We want to find the biaxial strain in the (100) plane at which the band gap of Zr3TiO8 (C222) reaches 2.936 eV, within 0.007 eV. We answer this with calculations using PBE in GPAW 26.7.0. The crystal structures were relaxed with PBEsol before these calculations. The runs are limited to -2.25, -1.5, -0.75 and 0 %.

We begin with a run at −0.75 %. It gives 2.988 eV. The result is too high. One run is not enough to show the direction. So we also run at 0 %, which gives 3.013 eV. Fitting a straight line to the last two runs, we expect the target at about −2.31 %. We run at −2.25 %, as close as we can get. The result is 2.920 eV. One of the runs at −2.25 % and −0.75 % is too high and one is too low. So we choose −1.5 %, between them. The result is 2.957 eV. −2.25 % and −1.5 % are neighbouring settings. Their results enclose the target of 2.936 eV. Still, both miss the tolerance. The nearer result is for −2.25 %, at 2.920 eV. A straight line between them meets the target at about −1.93 %.